## Setting the volume per atom of NbWTeSe3 (P3m1) by means of the biaxial strain in the (0001) plane

This section determines the biaxial strain in the (0001) plane at which NbWTeSe3 (P3m1) has a volume per atom of 22.6 Å³, to within 0.1 Å³, using PBE+D3(BJ) calculations in the unnamed code. Only a fixed set of settings could be run, namely -3, -1.5, 0, +1.5 and +3 %.

The starting point was +1.5 %, where the value came out as 22.1 Å³.

It is known that stretching a crystal usually gives it more volume. Because the current value was too low, this pointed to +3 % as the next setting, and the run there gave 22.6 Å³.

This is within the tolerance, so the search ended there after two runs.